### Choice of pressure for a target elastic constant C12 in CaMgC2O6 (R-3)

For CaMgC2O6 (R-3), the elastic constant C12 is to be brought to 88.8 GPa, within 3.0 GPa, by choice of pressure. Each run is a calculation with PBEsol in VASP. The set of settings for which results can be obtained is limited to 0, 4, 8 and 12 GPa.

A first calculation at 0 GPa returns 71.4 GPa. The first run lies at a limit of the range, and its result is too low. Only one direction is left. The run at 4 GPa gives 88.6 GPa. The tolerance is met, so no further run is needed.